Which of these 11 crystals of the WC type that contain molybdenum has a Fermi velocity of 5.72 ×10⁵ m/s, within 0.07 ×10⁵ m/s? The Fermi velocity is calculated with PBEsol in VASP, one candidate at a time.

Earlier calculations already give the mean nearest-neighbour distance for every candidate, as listed here.

| candidate | mean nearest-neighbour distance (Å) |
|---|---|
| IrMo | 2.727 |
| MoSb | 2.711 |
| MoB | 2.259 |
| RhMo | 2.710 |
| MoP | 2.439 |
| PtMo | 2.756 |
| RuMo | 2.710 |
| CoMo | 2.585 |
| NiMo | 2.619 |
| AgMo | 2.738 |
| MoGe | 2.558 |

Earlier results for crystals of the WC type that contain molybdenum show that those with a larger mean nearest-neighbour distance mostly have a higher Fermi velocity, which helps guide the choice. A first calculation for NiMo yields a Fermi velocity of 4.43 ×10⁵ m/s. That is below the target. Next comes PtMo, with a larger mean nearest-neighbour distance of 2.756 Å, and it gives 5.70 ×10⁵ m/s. That matches 5.72 ×10⁵ m/s within the tolerance, so this crystal is the one sought, found after two runs.